The problem is to find the biaxial strain in the (001) plane at which the in-plane stress of BaZr2SnO6 (Pmm2) reaches 2.29 GPa, within 0.20 GPa. Calculations with PBEsol in the unnamed code are used to answer it. Calculations are available only at the following settings: -1, -0.5, +0.5 and +1 %.

Starting at +0.5 %, we obtain 1.17 GPa.

We know from physics that more stretching needs more tensile stress. With the present value too low, the appropriate next setting is +1 %, and the calculation there gives 2.36 GPa. The result therefore meets the target within the tolerance. In total, two runs were needed.